# The mean nearest-neighbour distance of In4AsP3 (P-43m) and the share of P replaced by Sb needed to hit the target

To see where the mean nearest-neighbour distance of In4AsP3 (P-43m) comes to 2.70 Å within 0.01 Å, I varied the share of P replaced by Sb and calculated each case with PBE in VASP 6.6.1. Any run I do has to be at one of 0, 33.3, 66.7 and 100 %, as no other settings are possible.

The first calculation was at 0 %. It came out at 2.60 Å. The value from my first run was too low, and that run had used the last setting available in that direction. That left one side only, so I tried 33.3 % and got 2.65 Å. The last two runs, joined by a straight line, point to about 67 %. I went with 66.7 %, the closest I could do, which gave 2.70 Å. This meets the target of 2.70 Å within the tolerance, and I ended the search after three runs.

The table below collects the runs described above, in the order in which I made them.

```
share replaced (%)  mean nearest-neighbour distance (Å)
0                                                  2.60
33.3                                               2.65
66.7                                               2.70
```